The aim here is to find the strain along [001] under uniaxial stress that gives BaO2 (I4/mmm) a maximum zone-centre phonon frequency without LO shift of 911.59 cm⁻¹, within 0.80 cm⁻¹. All runs use r2SCAN+D3(BJ)-ATM, in the unnamed plane-wave code. Runs are available only at -0.75, 0, +0.75 and +1.5 %.

Starting at +0.75 %, the value is 905.48 cm⁻¹.

This is too low. One run does not show which way to go. So a second run is made at 0 %. It gives 911.04 cm⁻¹. With this, the target is reached. Two runs were needed in total.